Goal: a mean nearest-neighbour distance of 2.0947 Å for Gd2CuO4 (I4/mmm), within 0.0010 Å, by adjusting the share of Gd replaced by Y. All runs use PBEsol in the unnamed code. The workflow only runs at a fixed set of settings, so I can choose among 0, 25, 50, 75 and 100 % and no other values.

At 0 %, the first calculation yields 2.1156 Å. Because the first run, at the end of the range, gave a value that was too high, I could only move in one direction. I chose 50 % and obtained 2.0987 Å.

That moved toward the target without reaching it. I continue in the same direction to 75 % and get 2.0946 Å. This result is close enough to the target of 2.0947 Å, and I end the search after three runs.